## Selecting a crystal with a set density of states near the Fermi level from crystals that contain niobium

Among 12 crystals that contain niobium, the workflow seeks one with a density of states near the Fermi level within 0.02 states/eV per atom of 0.44 states/eV per atom, calculating the density of states near the Fermi level with PBE in VASP for one candidate at a time.

Earlier calculations give the volume per atom of each candidate:

| candidate | volume per atom (Å³) |
|---|---|
| Nb2Si (antifluorite) | 18.495 |
| NbW2Mo2 (Fmmm) | 16.337 |
| NbSnPb2O6 (Fm-3m) | 14.103 |
| NbVCO (R3m) | 10.571 |
| Cs2NbAsP (Immm) | 38.130 |
| NbGaRhRu (P4mm) | 14.978 |
| ZrNbN2 (P-6m2) | 11.366 |
| ZrTaNbSe6 (P3m1) | 21.232 |
| TaNb3C4 (Pm-3m) | 11.251 |
| Zr2TiNbSi4 (Pmm2) | 16.683 |
| NbPd3 (I4/mmm) | 15.579 |
| Hf3NbN4 (R-3m) | 11.447 |

Among crystals that contain niobium, earlier results show that a larger volume per atom mostly goes with a higher density of states near the Fermi level. This guides the choice of candidates.

The first candidate is ZrNbN2, with a density of states near the Fermi level of 0.39 states/eV per atom. Since the value is too low, the next candidate is Hf3NbN4, whose volume per atom is larger (11.447 Å³). Result: 0.34 states/eV per atom. Against the rule of thumb, Hf3NbN4 moved the result away from the target. Volume per atom alone does not decide, and the search goes on. To raise the result, NbSnPb2O6 is tried, with a larger volume per atom of 14.103 Å³. It gives 0.43 states/eV per atom. The search stops here, since this crystal matches 0.44 states/eV per atom.